Screening crystals that contain platinum for a target elastic constant C13

Task: find which of 10 crystals that contain platinum has an elastic constant C13 of 54.88 GPa, within 3.00 GPa. Elastic constant C13 is calculated one candidate at a time with PBE in the unnamed code. Earlier calculations give the formation energy for each candidate:

| candidate | formation energy (eV/atom) |
|---|---|
| Cs4PtRuF12 (P-3m1) | −2.265 |
| NiCu3Pt2 (P-3m1) | −0.068 |
| Fe2Ni9Pt (P-3m1) | −0.071 |
| Y2ZnPt (P4/mmm) | −0.799 |
| Pt2SiGe (P4/mmm) | −0.151 |
| NiPtSn2 (P-3m1) | −0.427 |
| Al5NiPt2Ru2 (P4mm) | −0.786 |
| InPt5Pb (P4/mmm) | −0.193 |
| AuPtSn2 (P-3m1) | −0.364 |
| CuPtSn2 (P-3m1) | −0.315 |

Among crystals that contain platinum, a higher formation energy has mostly gone with a higher elastic constant C13 in earlier results. The search uses this to choose candidates.

1. Al5NiPt2Ru2 is calculated first and gives 130.28 GPa.
2. The result is above target. Next is Cs4PtRuF12, with a lower formation energy of −2.265 eV/atom, giving 8.66 GPa.
3. The result is below target. Next is Y2ZnPt, with a higher formation energy of −0.799 eV/atom, giving 54.40 GPa.

The result lies within the tolerance, so the search stops at this crystal.